Using the unnamed code with PBE, we search for the strain along [1-100] under uniaxial stress at which the volume per atom of SiC (P6_3mc) comes to 10.56 Å³ within 0.01 Å³. Runs are only possible at the following settings: -1.6, -0.8, 0, +0.8 and +1.6 %.

We start at 0 %, which gives 10.50 Å³.

So far the value is too low. Since stretching a crystal usually gives it more volume, the next run moves to the side that this points to, with +0.8 %, and gives 10.56 Å³. That is within the tolerance, so the search stops here.